Which of 11 crystals that contain lithium has a minimum direct gap of 2.92 eV, within 0.20 eV? We calculate the minimum direct gap candidate by candidate with PBE in Quantum ESPRESSO. The following table gives the formation energy of the candidates, as obtained in earlier calculations.

| candidate | formation energy (eV/atom) |
|---|---|
| Li2TaAsO6 (R3) | -2.05 |
| LiAgGeO3 (Pmm2) | -1.27 |
| K4LiAlF8 (C2/m) | -3.03 |
| Li7Au2N3 (R-3m) | -0.33 |
| Li2Al3CuO6 (C2/m) | -2.36 |
| Li2ZnO2 (P2_1/c) | -1.60 |
| RbLiSO (P3m1) | -0.97 |
| Li8Te3O (Pm-3m) | -1.08 |
| LiSbO2 (R-3m) | -1.22 |
| NaLiTa2O6 (R32) | -2.65 |
| Li3NO4 (Pnma) | -1.24 |

Among crystals that contain lithium, a higher formation energy has mostly gone together with a smaller minimum direct gap in earlier results, and the search makes use of this. We start with LiAgGeO3. The calculation gives 1.11 eV. This is too low, so we take a crystal with a lower formation energy next: Li2TaAsO6, whose formation energy is -2.05 eV/atom. It gives 3.03 eV. This crystal matches the target of 2.92 eV, and the search stops after two runs.